Looking through crystals that contain sulfur for a given band gap

Among 15 crystals that contain sulfur, which one has a band gap of 0.802 eV to within 0.080 eV? We calculate the band gap with r2SCAN in GPAW 26.7.0, taking one candidate at a time.

For each candidate, the formation energy is already known from earlier calculations, and we list it below.

| candidate | formation energy (eV/atom) |
|---|---|
| ZnSnS2 (P-4m2) | −0.47 |
| Cd3Te2S (P31m) | −0.62 |
| Zn3SnSe2S2 (Cmm2) | −0.67 |
| Zn3Te2S (Cmc2_1) | −0.69 |
| Ge2SnS4O2 (P1) | −0.75 |
| Ni3S4 (Fd-3m) | −0.50 |
| NaCu4SeS3 (P3m1) | −0.47 |
| Sc2GaInS6 (P-6m2) | −1.34 |
| Pb2SeS (R-3m) | −0.68 |
| SrSnS2 (P2_1/c) | −1.50 |
| Zn3SeS2 (P6_3mc) | −0.94 |
| ZnAu2SnS4 (I-4) | −0.34 |
| Zr4Se5S3 (P1) | −1.58 |
| Mg3ZnTeSe2S (Amm2) | −1.17 |
| KHgS (C2/m) | −0.81 |

The search is guided by a trend seen in earlier results for crystals that contain sulfur, namely that those with a higher formation energy mostly have a smaller band gap.

The first candidate is SrSnS2. Its band gap is 1.523 eV. Too high. Following the rule of thumb, we move to a higher formation energy and calculate Mg3ZnTeSe2S (−1.17 eV/atom), which gives 1.438 eV. We are above the target, so a crystal with a higher formation energy comes next. For KHgS, with −0.81 eV/atom, the value is 1.305 eV. This is too high, so the next candidate should have a higher formation energy. We take Ni3S4, with a formation energy of −0.50 eV/atom, and obtain 0.000 eV. The linear estimate from the last two results is a formation energy of about −0.69 eV/atom. Among the remaining crystals, Zn3Te2S, with −0.69 eV/atom, is nearest, and its value is 2.061 eV. A linear estimate based on the last two points places the target at a formation energy of roughly −0.57 eV/atom. We therefore calculate Cd3Te2S, whose formation energy of −0.62 eV/atom is closest, and obtain 0.825 eV. With this value inside the tolerance, the search is complete after six runs, and this crystal is the one sought.